The question is which of 11 crystals of two elements has a band gap of 1.19 eV, within 0.20 eV. The band gap is calculated with PBE+D3(BJ) in Quantum ESPRESSO 7.5, one candidate at a time. Structural relaxation preceded these calculations and used PBEsol. The search can draw on the mean atomic mass, which is known for every candidate:

```
candidate    structure  mean atomic mass (u)
BP            wurtzite                    21
AgCl       zinc blende                    72
HgTe          wurtzite                   164
ZnO           P4_2/mnm                    41
ZnCu              R-3m                    64
RbCl         CsCl type                    60
CaBi2             Cmcm                   153
CdSe       zinc blende                    96
RbH          rock salt                    43
Ag3Sb             Pmmn                   111
SiO2            P3_121                    20
```

The choice is guided by earlier results for crystals of two elements: in these, a higher mean atomic mass mostly comes with a smaller band gap.

ZnCu comes first and gives 0.00 eV.

Since the result falls short of the target, the next choice is ZnO, whose mean atomic mass of 41 u is lower. It yields 0.90 eV.

With the result below the target, the search moves to a lower mean atomic mass and takes BP (21 u), which gives 1.00 eV.

With this result the crystal sought is found, and no further candidates are examined.